Which of 12 crystals that contain titanium has a Young's modulus of 190.0 GPa, within 8.0 GPa? The Young's modulus is calculated with MACE-MPA-0 in MACE, one candidate at a time. We start from known values. The volume per atom of each candidate has been calculated before, and the table shows the results.

```
candidate	structure	volume per atom (Å³)
TiNbVN3	C2/m	9.695
Ti3PtSi4	Amm2	14.254
HfTi2CrN4	Pmmm	9.838
Ti7Al4Ag3	P4mm	16.598
TiGe2SnO6	R3m	13.442
HfTi2SiO8	C2/m	10.392
Zr2TiSiO8	Cmmm	11.243
Zr2TiNb2N5	R-3m	11.181
TiVSiC	R3m	12.402
Ti3Co2NiSi2Ge	Pm	13.320
TiAlN2	P-4m2	11.261
K2TiO3	Immm	13.981
```

Among crystals that contain titanium, a larger volume per atom mostly goes with a lower Young's modulus, according to earlier results. This helps us choose the next candidate.

Our first choice is Ti3PtSi4, which gives 130.1 GPa. This is too low, so we turn to a crystal with a smaller volume per atom: TiVSiC, with 12.402 Å³. It gives 187.6 GPa. The result fits the target of 190.0 GPa, so this is the crystal we wanted. In all, the search took two runs.